# Finding the share of As replaced by P that gives Al2SbAs (R3m) a target density

Here we search for the share of As replaced by P that brings the density of Al2SbAs (R3m) to 3.50 g/cm³ within 0.03 g/cm³, using PET-MAD-S 1.6+D3(BJ) in UPET. We can only run the calculation at the following settings: 0, 33.3, 66.7 and 100 %.

At 0 %, the starting point, the result is 4.04 g/cm³. With the first run at one end of the range giving too high a value, the search can only continue toward the other end. The next step is 66.7 %, which yields 3.70 g/cm³. We moved in the right direction, just not far enough. The next run, at 100 %, gives 3.51 g/cm³. Since this lies within the tolerance, we stop here.